This search seeks the biaxial strain in the (110) plane for which the minimum direct gap of MgGa2GeN4 (I-4) equals 1.668 eV within 0.030 eV. All runs are PBEsol calculations in the unnamed code. Only the settings -1.5, 0, +1.5 and +3 % are available for calculation.

Run 1 is at 0 % and gives 1.939 eV.

The result is above the target. A second run at +1.5 % is needed to find the direction. It gives 1.678 eV. The deviation from 1.668 eV is within the tolerance. In total, the search took two runs.